**Adjusting the pressure to reach a target band gap in CdSe (zinc blende)**

Our goal is a band gap of 1.088 eV for CdSe (zinc blende), within 0.008 eV, and the setting we can change is the pressure. We find it by running r2SCAN calculations in GPAW 26.7.0. Only the following settings are open to us for calculations: 0, 1.5, 3 and 4.5 GPa. Any answer must come from one of these.

As a starting point we choose 0 GPa, and the calculation gives 1.023 eV.

With 1.5 GPa, the next run gives 1.082 eV. We chose this setting because the first run, made at one end of the range, gave a value that was too low, which leaves only the settings on one side.

This is within the tolerance, so we stop. In total the search needed two runs.